### Finding the pressure that gave Al2Cu5Pt (R-3m) a set lattice parameter a

Aim of this series: the pressure giving Al2Cu5Pt (R-3m) a lattice parameter a of 4.1726 Å within 0.0030 Å, found from runs with PBE in VASP. The runs were limited to 0, 2, 4 and 6 GPa. No other settings were possible.

First run at 4 GPa: 4.1535 Å.

So far the result was too low. It is known that pressure usually shortens the lattice parameters. On that basis 2 GPa was chosen next. It gave 4.1709 Å.

The search ended here, since the result was inside the tolerance. Total: two runs.